### The volume per atom of Ta3Al3C5 (P6_3/mmc) as a function of pressure

For Ta3Al3C5 (P6_3/mmc), the task is to locate the pressure that gives a volume per atom of 10.258 Å³, with a tolerance of 0.040 Å³. The runs are done with PBEsol in VASP. The calculations can only be run at the following settings: 0, 5, 10, 15 and 20 GPa.

At 15 GPa, the starting point, the result is 10.421 Å³. As pressure lowers the volume per atom, and the present value is too high, the search moves towards 20 GPa. With this setting we obtain 10.258 Å³. This agrees with the target within the tolerance, which concludes the search.